### Finding the pressure that gives Sc (hcp) the wanted lattice parameter c

For Sc (hcp), we search for the pressure that gives a lattice parameter c of 5.08 Å, within 0.01 Å. Each run uses PBEsol in the unnamed plane-wave code. We can run the calculations only at 0, 1.5, 3 and 4.5 GPa.

We start at 3 GPa and get 5.00 Å.

The current value is too low. Physics tells us that pressure usually shortens the lattice parameters. On that basis we pick 0 GPa next and get 5.08 Å.

This lies within the tolerance, so the search stops here after two runs.